Mean nearest-neighbour distance of NaLiTa2O4 (P-3m1) as a function of biaxial strain in the (0001) plane

The question is which biaxial strain in the (0001) plane brings the mean nearest-neighbour distance of NaLiTa2O4 (P-3m1) to 2.1425 Å, with a tolerance of 0.0010 Å. It is answered with PBEsol calculations in SIESTA. The available settings are limited to -0.8, 0, +0.8 and +1.6 %.

The first run, at 0 %, gives 2.1511 Å. The last result is too high. Given that stretching a crystal usually moves its atoms apart, the search moves to −0.8 %. This setting yields 2.1431 Å. This is within the tolerance, and the search ends here.